The question for this part of the work was at what thickness of a film with (100) faces the surface energy of ZnGeN2 (Pna2_1) comes to 1.763 J/m², within 0.002 J/m². We answered it with PBEsol calculations in Quantum ESPRESSO 7.5. Our runs are restricted to 5.5, 8.2, 10.9 and 13.6 Å, which means any answer must come from among these points.

Our starting point was 10.9 Å, where the calculation gave 1.757 J/m².

The result lay too low. To learn which way to move, we ran a second calculation at 13.6 Å, giving 1.762 J/m². Since this is within the tolerance, the search was complete.